Our task is to find the strain along [001] under uniaxial stress that brings the mean nearest-neighbour distance of KTaO3 (cubic perovskite) to 2.1407 Å, within 0.0030 Å. Each trial is a calculation with r2SCAN, run in GPAW 26.7.0. Runs can only be made at -4.5, -3, -1.5 and 0 %.

The first run, at 0 %, gives 2.1603 Å. Here the result is too high. Since stretching a crystal usually moves its atoms apart, we can tell where to look rather than guess. The next run uses -3 %, and it yields 2.1330 Å. Following the straight line through the last two runs leads to about -2.2 %. So the next run is at -1.5 %, which yields 2.1466 Å. No available setting meets the target. Between the neighbours -3 % and -1.5 % the result crosses 2.1407 Å, but both miss it by more than the tolerance. The nearer one is -1.5 %, which gives 2.1466 Å. Drawing a straight line between them, we would expect the target at about -2.2 %.